For RbNaCO3 (P3m1) I look for the strain along [0001] under uniaxial stress that brings the volume per atom to 15.611 Å³, give or take 0.008 Å³, using PBEsol in GPAW 26.7.0. My calculations are restricted to -1.5, -1, -0.5 and 0 %, so the answer has to come from those runs.

I start at 0 %, which gives 15.767 Å³.
Stretching a crystal usually gives it more volume. With the current value too high, that points me to -1 %, and the run there gives 15.662 Å³.
Taking the last two points as a straight line puts the target at roughly -1.49 %, so I go to -1.5 %, the nearest setting. It gives 15.610 Å³.
The result matches the target of 15.611 Å³ closely enough, so I end the search.

I list the runs above again in the table, in the order in which they were made.

```
strain (%)  volume per atom (Å³)
0                         15.767
-1                        15.662
-1.5                      15.610
```